Which of 13 crystals that contain gallium has a band gap of 0.76 eV, within 0.04 eV? We calculate the band gap one candidate at a time with WC in FLEUR MaX-R8.1. The structures had been relaxed beforehand with PBEsol. Known values of mean atomic mass for all candidates:

| candidate | mean atomic mass (u) |
|---|---|
| Sc2GaInN4 (Pmmm) | 41.3 |
| GaTe (rock salt) | 98.7 |
| Y2ScGaN4 (R-3m) | 43.6 |
| NbGa3 (I4/mmm) | 75.5 |
| Y6ScGaN8 (C2/m) | 47.5 |
| GaCuC (half-Heusler) | 48.4 |
| YGa2InN4 (R3m) | 49.9 |
| Al3Ga5In2N10 (Pm) | 40.0 |
| AlGa2Au3O6 (C2/m) | 71.1 |
| GaN (rock salt) | 41.9 |
| ScAlGaN3 (P3m1) | 30.6 |
| Mn4AlGa3 (Pmmm) | 57.0 |
| Hf2GaRh (Pmmm) | 132.4 |

Guiding the search is a trend seen earlier in crystals that contain gallium, whose members with a higher mean atomic mass mostly show a smaller band gap.

We start with NbGa3, which gives 0.00 eV. Since the result falls short, the next pick has a lower mean atomic mass: Y2ScGaN4 at 43.6 u, yielding 0.52 eV. The value lies below the target. Next is Al3Ga5In2N10, whose mean atomic mass of 40.0 u is lower, and it gives 0.73 eV. Here the search ends, since this is the crystal that was looked for.